## A target volume per atom among crystals of four elements

Which of these 10 crystals of four elements has a volume per atom of 15.97 Å³, within 0.60 Å³? We find out by calculating one candidate after another with SevenNet-0+D3(BJ) in SevenNet.

For each candidate we already have the mean atomic mass:

| candidate | mean atomic mass (u) |
|---|---|
| Sc2AlInN4 (Pmma) | 36 |
| HfZn2SnO6 (R3) | 52 |
| Ca4SbPO (I4mm) | 47 |
| Mg2Zn3Cd2Te7 (R3m) | 97 |
| Sb2As2Te3Se3 (Cm) | 101 |
| TaNbBi2O8 (P2) | 68 |
| NbAlPb2O6 (Amm2) | 63 |
| MgZrAl2O6 (R32) | 27 |
| Ba2TaBiO6 (Fm-3m) | 76 |
| SrZr2SnO6 (Cmmm) | 48 |

Earlier results on crystals of four elements link the two properties. Where the mean atomic mass is higher, the volume per atom is mostly larger as well, and this guides which candidate to try.

Starting with Sb2As2Te3Se3, we get a volume per atom of 26.71 Å³. Too high. So next a crystal with a lower mean atomic mass: TaNbBi2O8, whose mean atomic mass is 68 u. It gives 13.51 Å³. Linear estimate from the last two results: a mean atomic mass of about 74 u. The closest remaining candidate is Ba2TaBiO6 (76 u). Result: 16.14 Å³. So this is the crystal we were looking for.